Which of 11 crystals that contain silicon has a minimum optical phonon frequency of 185 cm⁻¹, within 4 cm⁻¹? Candidates are calculated one after another with PET-MAD-S 1.6 in UPET.

Known values of the bulk modulus from earlier calculations are collected for all candidates here.

```
candidate    structure  bulk modulus (GPa)
W2MoSi3Ge3          Cm               185.9
Si3SnSe8           P-4                23.0
ZrTiSi2         Pmn2_1               132.1
Si4Ge5Sn         I-4m2                71.9
HfVSiN             R3m               171.4
Si3GeSn2          Imm2                64.2
Si4PbC5            I-4               196.5
MgSiSbAs    I2_12_12_1                52.4
TiVSi2            Pmmm               147.7
ZrHfSiGe        Pmn2_1               128.3
Zr3WSi4             Pm               158.1
```

The choice is guided by earlier results for crystals that contain silicon: those with a higher bulk modulus mostly have a higher minimum optical phonon frequency.

A first calculation, for W2MoSi3Ge3, yields 150 cm⁻¹. With the result too low, Si4PbC5 is chosen for its higher bulk modulus of 196.5 GPa. It returns 185 cm⁻¹. This is the crystal the search was looking for, found after two runs.